Selecting among crystals that contain carbon by density of states near the Fermi level

This section follows a search through 14 crystals that contain carbon for a density of states near the Fermi level of 0.315 states/eV per atom, with a tolerance of 0.010 states/eV per atom, where each candidate was calculated in turn with vdW-DF-cx in VASP.

The mean atomic mass, already known for each candidate, is listed in the following table.

```
candidate,mean atomic mass (u)
V2AlC (P6_3/mmc),35.2
Hf2InC (R3m),121.0
Hf2TiC3 (P-3m1),73.5
Ti2AlC (P6_3/mmc),33.7
Zr2Ti2CN3 (R-3m),41.5
Hf2InC (P6_3/mmc),121.0
Cr2AlC (P6_3/mmc),35.7
Zr2AlC (P6_3/mmc),55.4
Ti2SnC (P6_3/mmc),56.6
TaC (rock salt),96.5
VC (rock salt),31.5
NbC (rock salt),52.5
Ti2GeC (P6_3/mmc),45.1
Ta3WC4 (Pmmm),96.8
```

For crystals that contain carbon, previous results indicate that the density of states near the Fermi level is mostly lower when the mean atomic mass is higher, and the search made use of this.

The first candidate is Ti2SnC, whose density of states near the Fermi level comes out as 0.469 states/eV per atom. Being too high, the result leads to TaC, a candidate with a higher mean atomic mass of 96.5 u. Its calculation gives 0.317 states/eV per atom. This is the crystal that was sought, and the search ends here.